I wanted to find the pressure at which Hf5CuSn3 (P6_3/mcm) has a volume per atom of 19.7 Å³, give or take 0.1 Å³, and used r2SCAN in the unnamed plane-wave code to get there. For this I'm restricted to runs at 0, 2, 4 and 8 GPa.

At 0 GPa the first calculation gives 20.4 Å³. At this point the value is too high. Since pressure lowers the volume per atom, I moved to 4 GPa, which gave 19.8 Å³. That is within the tolerance, so I stopped there.